The question addressed here is at which biaxial strain in its plane the mean nearest-neighbour distance of Sb2Te2Se (single layer) reaches 2.957 Å, within 0.003 Å, and calculations with GPAW at the PBEsol level are used to answer it. Only the settings -3, -1.5, 0, +1.5 and +3 % are accessible to the calculations, which restricts the comparison to these points.

The opening run is made at 0 % and returns 2.930 Å. The result so far was too low, and since stretching a crystal usually moves its atoms apart, the next run used +1.5 %, which gave 2.944 Å. A straight line through the last two runs reaches the target at about +2.9 %, and the nearest available setting, +3 %, gives 2.958 Å. As this result falls within the tolerance around the target of 2.957 Å, the search stopped at this point.